The aim is to determine at which biaxial strain in the (010) plane the volume per atom of BN (Fmm2) reaches 9.10 Å³, within 0.03 Å³. This is addressed with calculations at the GFN1-xTB level in tblite 0.8.0. Calculations are available only at -3.6, -2.4, -1.2 and 0 %.

The search begins at -3.6 %, where the result is 8.68 Å³.

So far the result is too low. It is known that stretching a crystal usually gives it more volume. The search therefore moves to -1.2 %, and the result there is 9.08 Å³. This is within the tolerance of the target, and the search ends here.